## Candidates among crystals that contain gallium with a prescribed formation energy

Calculations with SevenNet-0 in SevenNet 0.13.0, performed for one candidate at a time, were used to find which of 11 crystals that contain gallium has a formation energy of −0.438 eV/atom, within 0.050 eV/atom.

The volume per atom of each candidate, known from earlier calculations, is listed in the following table.

```
candidate	volume per atom (Å³)
Ga5Sb2As2P (R3m)	25.42
GaSb2As3 (P3m1)	30.48
GaBi3O6 (R3)	14.94
EuAl2Ga2 (I4/mmm)	20.43
GaIn2BAs4 (Pm)	23.31
GaIn4Sb3As2 (I-4m2)	32.32
Nb6GaPt (Pm-3)	17.64
GaAuO2 (P3m1)	13.95
Ga2InSb3 (Imm2)	32.16
ZnGa4CdO8 (C2/m)	11.32
GaInS2 (I222)	23.92
```

Among crystals that contain gallium, a larger volume per atom has mostly gone with a higher formation energy in earlier results. The search was guided by this relation.

With GaSb2As3 as the first candidate, the formation energy is −0.042 eV/atom. Being too high, the value calls for a smaller volume per atom. For Ga5Sb2As2P, with 25.42 Å³, the result is −0.248 eV/atom. Following the linear estimate of about 20.75 Å³ for the volume per atom, the next candidate was EuAl2Ga2 (20.43 Å³), which yields −0.421 eV/atom. No other candidates were needed, because this crystal meets the target of −0.438 eV/atom within the tolerance.